**Going through crystals that contain arsenic for one with the wanted shear modulus**

Which of these 11 crystals that contain arsenic has a shear modulus of 57.23 GPa, give or take 4.00 GPa? We work through them one by one with r2SCAN runs in the unnamed plane-wave code. Each candidate's volume per atom is known from previous calculations and listed below.

| candidate | structure | volume per atom (Å³) |
|---|---|---|
| YSc2InAs4 | I4/mmm | 22.5 |
| Ga5AsP4 | I-4 | 20.7 |
| AlGaBAs3 | P3m1 | 19.8 |
| AlGa4InAs3P3 | P1 | 22.4 |
| Cd2AsH | P4/mmm | 18.3 |
| Y3Sc2InAs6 | P3m1 | 23.0 |
| ZnAl2SiAs4 | I-42m | 22.2 |
| Ta2AsP | P-6m2 | 16.5 |
| Ga2InAs3 | P6_3mc | 24.6 |
| B6AsN5 | Cm | 7.1 |
| FeAs2 | Pnnm | 15.0 |

Earlier results for crystals that contain arsenic show that those with a larger volume per atom mostly have a lower shear modulus, which helps pick the next candidate.

The first run is YSc2InAs4, giving 47.63 GPa. Below target. Next is AlGa4InAs3P3, with a smaller volume per atom (22.4 Å³). Result: 46.97 GPa. Not what the rule of thumb predicted: AlGa4InAs3P3 is further off. Volume per atom isn't everything here. On to the next. With the result below the target, we chose ZnAl2SiAs4, which had a smaller volume per atom at 22.2 Å³, and got 46.38 GPa. That went the wrong way for ZnAl2SiAs4. Volume per atom clearly isn't the whole story, but the search goes on. Since the value is too low, we look for a smaller volume per atom. Ga5AsP4, at 20.7 Å³, gives 55.81 GPa. This is the crystal we were looking for, found after four runs.